### Which of the crystals that contain ruthenium has the formation energy we want

Here is how I searched the 13 crystals that contain ruthenium for one with a formation energy of -0.475 eV/atom, to within 0.060 eV/atom. Each formation energy was calculated separately with MACE-MPA-0 in MACE. From earlier calculations, the mean nearest-neighbour distance of each candidate is already known, as the table below shows.

```
candidate,structure,mean nearest-neighbour distance (Å)
CaRu2PbO6,R3m,2.09
GaRu2P,P2_1,2.35
AlGaRu2,P4/mmm,2.62
TaRu2Sn,Heusler,2.73
RuRe,R-3m,2.74
PdRuSi2,Pmn2_1,2.42
MgRuO3,R-3,2.02
Co2PdRu2Si10,R3m,2.37
NbRuN2,P-6,2.04
TiRu2W,P4/mmm,2.64
NaRu2BiO6,P4/mmm,2.12
SrRu2PbO6,Amm2,2.13
CoRu7,P4/mmm,2.66
```

Among crystals that contain ruthenium, a larger mean nearest-neighbour distance has mostly gone with a higher formation energy in earlier results, which helped decide which candidate to try. My first choice was PdRuSi2, and its formation energy turned out to be -0.610 eV/atom. Being too low, the result pointed to a crystal with a larger mean nearest-neighbour distance. That was AlGaRu2, at 2.62 Å, with a result of -0.483 eV/atom. This time the result was -0.483 eV/atom for AlGaRu2, close enough to -0.475 eV/atom, and two runs had been enough.